## Pressure required for a target lattice parameter a of ScTaO4 (P-4m2)

The pressure is sought at which ScTaO4 (P-4m2) has a lattice parameter a of 3.4849 Å within 0.0009 Å. Each run is an r2SCAN calculation in VASP 6.6.1. Runs can be performed at 0, 1.5, 3 and 4.5 GPa and at no other setting.

Starting at 0 GPa gives 3.4971 Å.

With the value too high and given that pressure usually shortens the lattice parameters, the next run uses 3 GPa. It gives 3.4847 Å.

The result is within the tolerance, so the search stops here, after two runs.

Interpolation between the runs puts exactly 3.4849 Å at about 2.95 GPa.